Which of 9 crystals that contain lead has a minimum direct gap of 0.7 eV, within 0.1 eV? The candidates are calculated one by one with PBE in VASP 6.6.1. The calculations were performed on structures relaxed beforehand with LDA.

The following table gives the mean atomic mass of every candidate, which is known in advance.

```json
[
  {"candidate": "PbBiClO2 (Cmcm)", "mean atomic mass (u)": 96.73},
  {"candidate": "ZrTiPb2O6 (Pmm2)", "mean atomic mass (u)": 64.95},
  {"candidate": "Mg3Pb5Te6Se2 (Cm)", "mean atomic mass (u)": 127.03},
  {"candidate": "ZrTiPb2O6 (Amm2)", "mean atomic mass (u)": 64.95},
  {"candidate": "Cs2CdPbBr6 (Pmm2)", "mean atomic mass (u)": 106.49},
  {"candidate": "ScNbPb2O6 (Pmm2)", "mean atomic mass (u)": 64.83},
  {"candidate": "Cs2ZnPbBr6 (Pmm2)", "mean atomic mass (u)": 101.78},
  {"candidate": "Pb2SeS (C2/m)", "mean atomic mass (u)": 131.36},
  {"candidate": "Sr2HfPbO6 (Fm-3m)", "mean atomic mass (u)": 65.69}
]
```

Among crystals that contain lead, a higher mean atomic mass has mostly gone with a smaller minimum direct gap in earlier results, and the search makes use of this. The first crystal calculated is ZrTiPb2O6 (Amm2), with the result 2.2 eV. This is too high, so a crystal with a higher mean atomic mass is taken next: Cs2CdPbBr6, whose mean atomic mass is 106.49 u. It gives 1.9 eV. Since the value is too high, a candidate with a higher mean atomic mass follows, namely Pb2SeS with 131.36 u. The calculation gives 0.2 eV. A straight line through the last two results puts the target at a mean atomic mass of about 124.05 u. Of those left, Mg3Pb5Te6Se2 comes nearest (127.03 u), and it gives 0.7 eV. Having reached the target after four runs, the search ends with this crystal.